Which pressure gives Al4SbAsP2 (Pmm2) a volume per atom of 21.07 Å³, within 0.10 Å³? Each run is a PBEsol calculation in GPAW. The available settings are 0, 2, 4 and 8 GPa, and no runs can be made at other values.

The first run, at 0 GPa, gives 23.05 Å³.
Current value: too high. It is known that pressure lowers the volume per atom. This points to 2 GPa as the next setting, and it gives 22.46 Å³.
On a straight line through the last two runs, the target falls at about 6.7 GPa. The run at 8 GPa, closest to that, gives 21.05 Å³.
This meets the target within the tolerance, and no further runs are needed.